## Search over biaxial strain in the (10-10) plane for the volume per atom of Ru (hcp)

At which biaxial strain in the (10-10) plane does Ru (hcp) have a volume per atom of 13.383 Å³, within 0.050 Å³? To be answered by EAM calculations in LAMMPS. Runs are available only at -3, -1.5, 0, +1.5 and +3 %.

Start at 0 %. Result: 13.581 Å³.

−1.5 % was chosen next because stretching a crystal usually gives it more volume and the value so far is too high. It gives 13.397 Å³.

That meets the tolerance. No further runs needed.